Determination of the pressure yielding a specified lattice parameter b for ZrHf2SnO8 (Cmmm)

A lattice parameter b of 6.877 Å, within 0.004 Å, was sought for ZrHf2SnO8 (Cmmm) by varying the pressure. All runs were performed with PET-OMat-S in UPET. Calculations can be performed only at the following settings: 0, 1.5, 3 and 6 GPa.

A first run was made at 0 GPa and gave 6.900 Å. The result up to this point was too high. This, together with the fact that pressure usually shortens the lattice parameters, led to 1.5 GPa being calculated next, and 6.879 Å was obtained. The value agrees with the target of 6.877 Å within the tolerance, and the search was therefore stopped after two runs.